This section follows a search for the pressure at which the minimum direct gap of AlB3N4 (Imm2) equals 3.072 eV within 0.020 eV, using r2SCAN+D4 in VASP. These calculations start from structures relaxed with PBE+D3(BJ), not with the method used for the properties themselves. We cannot choose the setting freely, because runs are possible only at 0, 2, 4, 6 and 8 GPa.

The search begins at 0 GPa, where the value is 3.300 eV. Since the first run, made at the end of the range, gave a value that was too high, every setting that could lower it lies on the same side. We take 4 GPa next and find 3.076 eV. This result is close enough to the target of 3.072 eV, and the search stops after two runs.